The task is to find, among 15 crystals that contain molybdenum, one with a Debye temperature of 599 K ± 20 K. Candidates are calculated one after another with PBE in VASP. The following values of mean nearest-neighbour distance come from earlier calculations on the candidates.

| candidate | mean nearest-neighbour distance (Å) |
|---|---|
| WMo (Cmmm) | 2.7420 |
| MoP (WC type) | 2.4604 |
| AgMo3 (Cu3Au type) | 2.8247 |
| NbMoCN (P3m1) | 2.2074 |
| W3MoO12 (R-3) | 1.9134 |
| AlRu2Mo (Heusler) | 2.6478 |
| Ti2MoN3 (P-3m1) | 2.1257 |
| CoMoSi (half-Heusler) | 2.4015 |
| NbW2Mo3 (Cmm2) | 2.7376 |
| CdMoSnO6 (P312) | 2.0053 |
| WMoSi4 (P2_1/m) | 2.6051 |
| TaMo3 (Fm-3m) | 2.7673 |
| Cd3Mo (Cu3Au type) | 3.0047 |
| TaMo3C4 (Pm-3m) | 2.1989 |
| WMoSi4 (C2/m) | 2.6092 |

Earlier results for crystals that contain molybdenum show that those with a larger mean nearest-neighbour distance mostly have a lower Debye temperature. This guides the choice of the next candidate.

Candidate 1 is Ti2MoN3, giving 729 K. Since the value is too high, the next crystal should have a larger mean nearest-neighbour distance. The choice is MoP, at 2.4604 Å, and it yields 586 K. The deviation is within the tolerance. The crystal sought has therefore been found after two runs.